The target is a minimum direct gap of 1.83 eV for Ga2SiS (I-42d), with a tolerance of 0.01 eV. We vary the strain along [100] under uniaxial stress and calculate each setting with r2SCAN in the unnamed plane-wave code. We can run the calculation at -1, 0, +1 and +2 %, and at no other setting.

We start at 0 % and obtain 1.87 eV.

This is too high, and one run does not tell us which way to go, so a second run is made at +1 %. It gives 1.83 eV. With this result inside the tolerance, the search is complete. It took two runs in total.